The target is a band gap of 1.10 eV for Rb3KNi2O4 (Amm2), with a tolerance of 0.01 eV. We vary the biaxial strain in the (001) plane and calculate each setting with PBE in VASP. We can run the calculation at -2.4, -1.2, 0, +1.2 and +2.4 %, and at no other setting.

At -2.4 %, the first calculation gives 0.92 eV. Since the first run, at the very edge of the range, fell short of the target, the search could only move one way. The run at -1.2 % followed and returned 0.97 eV. The last two points, joined by a straight line, suggest about +1.9 %. We take the nearest available setting, +2.4 %, which gives 1.10 eV. This meets the target of 1.10 eV within the tolerance, so no further runs are needed.